The aim is to find the shear strain between [110] and [001] at which Ni (fcc) has a mean nearest-neighbour distance of 2.481 Å, within 0.001 Å. The mean nearest-neighbour distance is calculated with PBE in GPAW. Calculations are available only at 0, +0.75, +1.5 and +2.25 %.

We start at 0 %, which gives 2.487 Å.

The value from the first run, at the end of the range, is too high. The search therefore continues on the one remaining side with +1.5 %, which yields 2.474 Å.

From a linear estimate through the last two points, the target lies at about +0.69 %. The run at the nearest available setting, +0.75 %, gives 2.480 Å.

With this result inside the tolerance, the search is complete after three runs.